Locating the biaxial strain in the (001) plane at which HfTiTa2Si8 (Pm) attains a target density

For HfTiTa2Si8 (Pm), the biaxial strain in the (001) plane required for a density of 7.602 g/cm³ within 0.010 g/cm³ is located by successive r2SCAN runs in VASP 6.6.1. Calculations are available only at the following settings: -3.6, -2.4, -1.2 and 0 %.

The first setting, 0 %, yields 7.495 g/cm³. The current value is too low. Since stretching a crystal usually lowers its density, the next run uses -2.4 % and gives 7.696 g/cm³. Taking the last two results as linear gives about -1.3 % for the target. The nearest available setting is -1.2 %, with 7.595 g/cm³. The target of 7.602 g/cm³ is thus reached within tolerance after three runs.